# Search among crystals that contain magnesium for a target band gap

To find which of 10 crystals that contain magnesium reaches a band gap of 4.7 eV within 0.3 eV, we ran HSE06 calculations in VASP, one candidate at a time. Structure relaxation had been done in advance, with PBE. The table below gives the known mean atomic mass of each candidate.

| candidate | structure | mean atomic mass (u) |
|---|---|---|
| Mg4Te2SeS | P4mm | 57.93 |
| MgMnS2 | Cm | 35.84 |
| Mg2PbP2 | P-4m2 | 63.55 |
| RbNaMg2F6 | P4/mmm | 27.11 |
| Mg2TeS | P-4m2 | 52.07 |
| CsRbMg2Cl6 | P-6m2 | 47.97 |
| Mg4CdO5 | Immm | 28.96 |
| Ca3MgO4 | Pm-3m | 26.07 |
| Mg3SiSn2N6 | P31m | 35.21 |
| Mg3Sn3Se2S4 | P2/m | 59.60 |

Earlier results had shown that, for crystals that contain magnesium, the mean atomic mass and band gap mostly move in opposite directions, a higher mean atomic mass going with a smaller band gap. This informed the choice.

First calculated was Mg2TeS, with a band gap of 2.5 eV.

This was too low, so a crystal with a lower mean atomic mass came next: MgMnS2, whose mean atomic mass is 35.84 u. It gave 2.3 eV.

This went the wrong way for MgMnS2, contrary to the rule of thumb. Clearly the mean atomic mass did not account for everything, and the search continued. Since the result was too low, we chose Ca3MgO4, with a lower mean atomic mass (26.07 u). Its result was 4.8 eV.

This was the crystal we were looking for, so the search ended after three runs.